## Searching crystals of space group Cm that contain oxygen for a target minimum direct gap

Among 13 crystals of space group Cm that contain oxygen, we look for a minimum direct gap of 4.23 eV, within 0.10 eV. One candidate at a time, r2SCAN+rVV10 calculations in VASP give the minimum direct gap. A relaxation with PBE provides the crystal structures for these calculations. We start from the mean atomic mass, already known for all candidates:

\begin{tabular}{lr}
\hline
candidate & mean atomic mass (u) \\
\hline
Al2GaInO6 & 33.5 \\
LuAlO3 & 50.0 \\
Tl6SbAsO6 & 108.5 \\
AlInO3 & 38.0 \\
Ga3InO6 & 42.0 \\
ScAlO3 & 24.0 \\
Lu2AlGaO6 & 54.3 \\
Sc3InO6 & 34.6 \\
ScAl3O6 & 22.2 \\
Sc2AlGaO6 & 28.3 \\
MgZnO2 & 30.4 \\
CsLiH4SO5 & 21.3 \\
AlGaIn2O6 & 42.2 \\
\hline
\end{tabular}

The choice of candidates follows earlier results for crystals of space group Cm that contain oxygen, in which those with a higher mean atomic mass mostly show a smaller minimum direct gap.

For Al2GaInO6, the first candidate, we get 2.57 eV. Too low, so we pick ScAl3O6, with a lower mean atomic mass of 22.2 u, and get 4.91 eV. A straight line through the last two results puts the target at a mean atomic mass of about 25.5 u. Of the crystals left, ScAlO3 comes nearest, with 24.0 u. It gives 4.90 eV. This is too high, so we move to a crystal with a higher mean atomic mass: MgZnO2, with 30.4 u. It gives 2.18 eV. From the last two points, a straight line gave about 25.6 u for the mean atomic mass at the target. Sc2AlGaO6, with 28.3 u, was nearest among those left and gave 4.27 eV. That makes this crystal the one we want, and we stop here.